We want to find the strain along [111] under uniaxial stress at which FeCo (CsCl type) has a density of 8.56 g/cm³, to within 0.01 g/cm³, using PBEsol calculations in VASP. Calculations are available only at the following settings: 0, +1, +2 and +3 %.

At 0 %, the first run gives 8.71 g/cm³.

The value so far is too high. Since stretching a crystal usually lowers its density, the next setting to try is +2 %, which gives 8.61 g/cm³.

The last two runs, joined by a straight line, suggest about +3.0 %. We therefore try +3 %, the nearest available setting, which gives 8.57 g/cm³.

The result lies within the tolerance of the target value, so no further runs are needed.